This section records a search for the strain along [001] under uniaxial stress at which the density of WSnO5 (Pmc2_1) equals 5.84 g/cm³ to within 0.01 g/cm³. All runs used r2SCAN in the unnamed plane-wave code. My runs can be set up at -2, -1, 0, +1 and +2 % and nowhere else.

At -1 %, the first run gives 5.79 g/cm³.

The current value is too low. From physics, stretching a crystal usually lowers its density. The next setting is therefore -2 %, and there the value is 5.84 g/cm³.

With this result the search is finished, after two runs in total.